## A crystal among crystals of space group Cmc2_1 with the target mean nearest-neighbour distance

I went looking among 11 crystals of space group Cmc2_1 for one with a mean nearest-neighbour distance of 1.94 Å (tolerance 0.01 Å), running MACE 0.3.16 with MACE-MPA-0 on one candidate after another.

The mean atomic mass is already known for every candidate, and I list it below.

| candidate | mean atomic mass (u) |
|---|---|
| RuMo2N3 | 56 |
| ScTaO4 | 48 |
| B3PN2 | 15 |
| Li2SnO3 | 30 |
| Y3ScO6 | 41 |
| MgZn2O3 | 34 |
| Al3AsN2 | 31 |
| MgCd2O3 | 50 |
| MgHg2O3 | 79 |
| GaB2As3 | 53 |
| BaCuF4 | 46 |

From what we already know about crystals of space group Cmc2_1, a larger mean nearest-neighbour distance usually comes with a higher mean atomic mass. That guided the next pick.

The first crystal I calculated was BaCuF4, which gave 2.13 Å.

The result exceeded the target, and a candidate with a lower mean atomic mass was chosen, Li2SnO3 at 30 u. This gave 1.96 Å.

That was too high. I tried B3PN2 next, with a mean atomic mass of 15 u, which is lower, and found 1.69 Å.

After three runs, I have to stop the search without a match. Going by the results so far and the rule I used to pick candidates, the crystal we want should have a mean atomic mass between 15 u and 30 u, but none of the candidates I haven't tried yet falls in that range. The closest I got was Li2SnO3's, at 1.96 Å.